## Screening crystals of three elements by band gap

Which of 10 crystals of three elements has a band gap of 0.6 eV, within 0.1 eV? The band gap is calculated with PBE in Quantum ESPRESSO, one candidate at a time. Structures were not relaxed with the method used here but earlier, with PBEsol.

The following table gives the mean atomic mass, which is known in advance for all candidates:

| candidate | mean atomic mass (u) |
|---|---|
| AlGaO3 (R32) | 28.9 |
| TiNbCo2 (P4/mmm) | 64.7 |
| Ge2N2O (Cmc2_1) | 37.9 |
| In2SbAs (Cm) | 106.6 |
| InTlBi2 (P3m1) | 184.3 |
| Sr2TiO4 (I4/mmm) | 41.0 |
| Al2GaN3 (P3m1) | 27.6 |
| Y5InN6 (P2/m) | 53.6 |
| TiZn2Pd (P4/mmm) | 71.3 |
| YAu2Si2 (I4/mmm) | 107.8 |

In earlier results for crystals of three elements, crystals with a higher mean atomic mass mostly show a smaller band gap. That is the rule used here to select candidates. Starting with Al2GaN3, the result is 3.0 eV. The result is too high, so the search moves to a higher mean atomic mass. For In2SbAs, with 106.6 u, the value is 0.0 eV. That is too low, so the next candidate should have a lower mean atomic mass: TiZn2Pd, with 71.3 u. It gives 0.0 eV. The result is too low, so the search moves to a lower mean atomic mass. For Y5InN6, with 53.6 u, the value is 0.6 eV. The search among the candidates therefore ends with this crystal, whose result lies within the tolerance.